## MgZn2O3 (Imm2): finding the pressure that gives the wanted density

For MgZn2O3 (Imm2), which pressure gives a density of 5.19 g/cm³? A result within 0.02 g/cm³ counts. We find out with rigid-ion Morse in LAMMPS. Only a fixed set of settings can be run: 0, 5, 10 and 15 GPa.

Our first setting is 0 GPa. It gives 4.76 g/cm³.

The last value was too low. Since pressure raises the density, the right move is toward 5 GPa. The result there is 4.92 g/cm³.

A straight line through the last two points meets the target at roughly 13.4 GPa. So we try 15 GPa next. The result is 5.18 g/cm³.

Good, that is within the tolerance. No more runs are needed.